Goal: a band gap of 4.96 eV, within 0.20 eV, among 9 crystals of three elements. Candidates are calculated singly with TASK in GPAW 26.7.0. The crystal structures had been relaxed with HSE06 before these calculations.

The following table gives the known mean atomic mass for every candidate.

| candidate | structure | mean atomic mass (u) |
|---|---|---|
| GaCuSe2 | I-42d | 73 |
| HfGeO4 | I4_1/amd | 53 |
| ZnGeP2 | I-42d | 50 |
| YAgS2 | P-42_1m | 65 |
| SrZrO3 | I4/mcm | 45 |
| Mg2TeS | Cm | 52 |
| MgPbP2 | I-42d | 73 |
| ZrSiSe4 | I4_1/amd | 73 |
| HfSiO4 | I4_1/amd | 45 |

Earlier results hold a useful trend for crystals of three elements. Their band gaps mostly fall as their mean atomic masses rise, so a higher mean atomic mass points to a smaller band gap, and this guides the choice. First comes YAgS2, whose band gap is 2.24 eV. This is too low, so the next candidate has a lower mean atomic mass: ZnGeP2, at 50 u. It gives 1.87 eV. Against the rule of thumb, ZnGeP2 moved the value away from the target. The mean atomic mass alone does not decide the outcome. As the result is too low, SrZrO3 is taken next, its mean atomic mass of 45 u being lower. The calculation gives 4.92 eV. Its value matches the target of 4.96 eV within the tolerance, so this is the crystal we were looking for.